Which of the crystals that contain nitrogen has the wanted band gap

Which of 8 crystals that contain nitrogen has a band gap of 0.394 eV, within 0.020 eV? We calculate the band gap one candidate at a time with PBE in CP2K. The calculations start from structures already relaxed with PBEsol.

Each candidate comes with a known mean atomic mass, listed below.

| candidate | structure | mean atomic mass (u) |
|---|---|---|
| Li4YNbN4 | P2/m | 26.6 |
| YSc2AlN4 | I-4m2 | 32.7 |
| Ti6VC2N5 | R3m | 30.9 |
| TaWMo2N4 | P3m1 | 76.6 |
| Ga3P2N | Imm2 | 47.5 |
| Sc3In2N5 | I4/mmm | 43.5 |
| ZrNbCN | P4/nmm | 52.5 |
| Zr4CN | Cmmm | 65.2 |

To choose candidates, we use a trend from earlier results: among crystals that contain nitrogen, a higher mean atomic mass mostly comes with a smaller band gap.

A first calculation for Sc3In2N5 yields 0.285 eV. The result falls short of the target. Next comes YSc2AlN4, whose mean atomic mass is lower at 32.7 u, and it yields 0.393 eV. The result satisfies the target 0.394 eV, so the search ends here. It takes two runs.